At what strain along [010] under uniaxial stress does the mean nearest-neighbour distance of TiPd (Pmma) come to 2.7182 Å, within 0.0008 Å? Calculations with r2SCAN in VASP will settle this. We should keep in mind that runs can only be made at the following settings: 0, +1.5, +3 and +4.5 %.

We begin at +4.5 % and obtain 2.7162 Å. The first run used a setting at one end of the available range, and its value came out too low. Only settings on one side remain, so the next run uses +3 %. It gives 2.7204 Å. Here the search ends without a match. The settings +3 % and +4.5 % are neighbours, and the target of 2.7182 Å falls between their results, but neither result lies within the tolerance. The closer of the two is +4.5 %, at 2.7162 Å. A straight line between the two results would reach the target at about +3.8 %.